## Targeting a given density of states near the Fermi level within films that contain vanadium

Which of 14 films that contain vanadium has a density of states near the Fermi level of 0.932 states/eV per atom within 0.020 states/eV per atom? To answer this, the density of states near the Fermi level was calculated candidate by candidate using PBEsol in VASP 6.6.1. For each candidate, the mean nearest-neighbour distance is available from earlier calculations and is given in the following table.

| candidate | crystal structure | film | mean nearest-neighbour distance (Å) |
|---|---|---|---|
| Zr2VN3(010) | Immm | 4.5 Å | 2.14 |
| VWSi4(010) | Cmmm | 15.6 Å | 2.53 |
| V5Se2O8(100) | – | 11 Å, Se at the surface | 1.92 |
| V2SiC(11-20) | R-3m | 4.3 Å | 2.06 |
| VSb2(101) | I4/mcm | 4.2 Å | 2.53 |
| Ti2VC3(001) | Immm | 9.0 Å | 2.05 |
| Ta2VC3(110) | I4/mmm | 6.5 Å | 2.09 |
| VO2(100) | rutile | 6.8 Å | 1.83 |
| VIr(110) | P4/mmm | 9.6 Å | 2.59 |
| TiVCN(11-20) | R3m | 7.4 Å | 1.96 |
| V2RuMo(110) | Heusler | 6.4 Å | 2.53 |
| VWN2(100) | Imm2 | 7.0 Å | 2.04 |
| Hf2VRh(110) | P4/mmm | 9.1 Å | 2.64 |
| VCoSi(100) | Pnma | 11.8 Å | 2.31 |

Earlier results for films that contain vanadium show that those with a larger mean nearest-neighbour distance mostly have a higher density of states near the Fermi level. This trend guided the choice of candidates.

The first candidate is Ti2VC3(001), with a density of states near the Fermi level of 0.448 states/eV per atom. To raise the result, a candidate with a larger mean nearest-neighbour distance was selected: Hf2VRh(110), with 2.64 Å. It gives 1.060 states/eV per atom. The value lies above the target. VSb2(101), whose mean nearest-neighbour distance is smaller at 2.53 Å, was calculated next and gives 0.918 states/eV per atom. With this result within the tolerance, the search is complete. It required three runs.